# Biaxial strain in the (001) plane required for a target density in Ta3NbC2 (C2/m)

Target: a density of 12.87 g/cm³ for Ta3NbC2 (C2/m), within 0.04 g/cm³. Variable: biaxial strain in the (001) plane. Method: r2SCAN in VASP. The available settings are limited to -1.5, 0, +1.5 and +3 %.

The first run, at 0 %, gives 13.13 g/cm³.
The last result was too high. Given that stretching a crystal usually lowers its density, +3 % is chosen next. It yields 12.62 g/cm³.
The last two runs, joined by a straight line, put the target near +1.5 %. The run at +1.5 %, the closest setting available, gives 12.88 g/cm³.
This is within tolerance. The search ends.